Finding the number of layers that gives GaSe (P6_3/mmc) the wanted ionisation energy

For GaSe (P6_3/mmc), the ionisation energy should come to 5.615 eV, within 0.040 eV, and the task is to find the number of layers that does this. Calculations are made with HSE06@PBE in GPAW. Structural relaxation was done beforehand with PBE+D3(BJ). The calculations can be set up at 1, 2, 3 and 4 layers, and at no other settings.

The run at 3 layers comes out at 5.692 eV. This is above the target. To see how the value responds, I run at 4 layers as well and get 5.602 eV. This lies within the tolerance of the target, so the search ends here.